The question is at which biaxial strain in the (001) plane the strain normal to the plane of Ga2InSbN2 (Imm2) reaches -0.9 %, within 0.2 %. We answer it with PBEsol calculations in SIESTA. Any run has to use one of -2, -1, +1 and +2 %. Settings in between are not available.

We start at -2 % and get 1.6 %.

So far the result is too high. The physics helps here: a crystal that is stretched in a plane usually gets thinner across it. Following that, we run +1 % and obtain -0.8 %.

That is within the tolerance, so the search stops here.